GaAgHg2Te4 (I-42m): finding the biaxial strain in the (001) plane that gives the wanted mean nearest-neighbour distance

We look for the biaxial strain in the (001) plane at which the mean nearest-neighbour distance of GaAgHg2Te4 (I-42m) reaches 2.696 Å, within 0.001 Å, and answer this with PBEsol calculations in VASP 6.6.1. We restrict the search to -2.25, -1.5, -0.75 and 0 %, since the setup allows runs at these settings only.

The first run, at 0 %, gives 2.700 Å. The result so far is too high. Since stretching a crystal usually moves its atoms apart, the search moves to −1.5 %, which gives 2.692 Å.

Drawing a straight line through the last two results, we expect the target at about −0.75 %. The closest setting we can use is −0.75 %, which gives 2.696 Å. This is within the tolerance, so the search ends.